**Finding the strain along [0001] under uniaxial stress that gives WMo3Te6Se2 (P3m1) a chosen band gap**

For WMo3Te6Se2 (P3m1), we look for the strain along [0001] under uniaxial stress at which the band gap equals 0.18 eV within 0.01 eV. Each run uses rev-vdW-DF2 in CP2K 2026.2. The geometries rest on rVV10, with which we relax each crystal before the calculations reported here. Our calculations admit no settings other than -1.5, -0.75, 0, +0.75 and +1.5 %.

We start the search at 0 %, which gives 0.23 eV. The result lies above the target. Since a single run does not show the direction, we try +0.75 % next and obtain 0.25 eV. A linear estimate from the last two runs places the target near −1.88 %. We run at −1.5 %, the closest available setting, and obtain 0.17 eV. With this value inside the tolerance, the search stops. It takes three runs in all.